We seek, among 13 crystals of space group Pmmm, a crystal with a mean nearest-neighbour distance of 2.14 Å to within 0.03 Å. Each candidate is calculated in turn with CHGNet 0.3.0, using the chgnet package. The table below lists the mean atomic mass, already known, for each of the candidates.

```
candidate,mean atomic mass (u)
In6Ni5Ag,91
HfTi2TaO8,49
Co2NiIr,92
SrCaZrPtO6,51
FeCoNiPd,70
MnFeNi3Pd3,76
SrCaZrMnO6,37
MnCoNi2,58
Fe2Co3Ni2Pt,75
SrCaZrVO6,37
WSiO4,46
W3MoO12,52
TaNbO4,56
```

In earlier results for crystals of space group Pmmm, the mean atomic mass and the mean nearest-neighbour distance have mostly risen together, so that a higher mean atomic mass points to a larger mean nearest-neighbour distance. This serves as a guide for the search. The search starts with FeCoNiPd, and the result is 2.55 Å. Since the result exceeds the target, we turn to a lower mean atomic mass and take SrCaZrMnO6, with 37 u, which gives 2.12 Å. That agrees with 2.14 Å within the tolerance, so this crystal is the one we were looking for.